We search for the biaxial strain in the (001) plane that sets the strain normal to the plane of Mg3TeC (Pm-3m) to 1.14 % within 0.10 %. Each run uses PBE in Quantum ESPRESSO 7.5. Calculations are available only at -1.6, -0.8, +0.8 and +1.6 %.

Our first run uses +1.6 % and returns -1.02 %. The result to date is too low. The next step follows from the fact that a crystal that is stretched in a plane usually gets thinner across it. Setting -0.8 % gives 0.55 %. Fitting a straight line to the last two points gives roughly -1.70 %. The nearest setting we can use is -1.6 %. It returns 1.14 %. With this result inside the tolerance, the search stops.